# Tuning the pressure to reach a chosen lattice parameter c for Si5Ge6C (P3m1)

We wanted to find the pressure at which the lattice parameter c of Si5Ge6C (P3m1) came to 18.694 Å, within 0.040 Å, and answered this with PBEsol calculations in GPAW 26.7.0. Runs could be carried out only at 0, 5, 10 and 20 GPa, so the search was restricted to these settings.

The search started with a run at 0 GPa, which gave 18.961 Å.
At this stage the value was too high. It is known that pressure usually shortens the lattice parameters. The search therefore continued with 10 GPa, and the result was 18.489 Å.
From the last two runs, a linear estimate put the target at about 5.7 GPa. The nearest setting we could use was 5 GPa. It gave 18.694 Å.
With the result inside the tolerance around the target of 18.694 Å, the search finished after three runs.